The aim of this search is to find the share of In replaced by Al at which the band gap of YSc4In3N8 (Pm) reaches 0.40 eV, within 0.04 eV. Each setting is checked by a calculation with PBEsol in VASP 6.6.1. Runs are possible only at the following settings: 0, 33.3, 66.7 and 100 %.

A first calculation at 0 % yields 1.13 eV. With the starting setting at the edge of what is available and its result above the target, the search can only proceed in one direction. It moves to 66.7 %, where the calculation returns 0.68 eV. The last step moved the value in the right direction but not far enough, so the next run goes further, to 100 %, and gives 0.37 eV. The result is within the tolerance, so the workflow accepts it and stops the search.